# Setting the biaxial strain in the (001) plane to hit a target volume per atom for Mg2ZnCdTe4 (Cm)

To find the biaxial strain in the (001) plane that gives Mg2ZnCdTe4 (Cm) a volume per atom of 34.5 Å³ (within 0.1 Å³), I ran MACE with MACE-MPA-0 at several settings. We can only run it at -1.5, 0, +1.5 and +3 %.

First I tried 0 %. The result was 34.0 Å³. So far the value is too low. Since stretching a crystal usually gives it more volume, the next setting should be +3 %. It gives 35.0 Å³. A linear estimate from the last two runs puts the target near +1.5 %. I used +1.5 %, the closest setting available. The result was 34.5 Å³. This lies within the tolerance of the target. The search took three runs.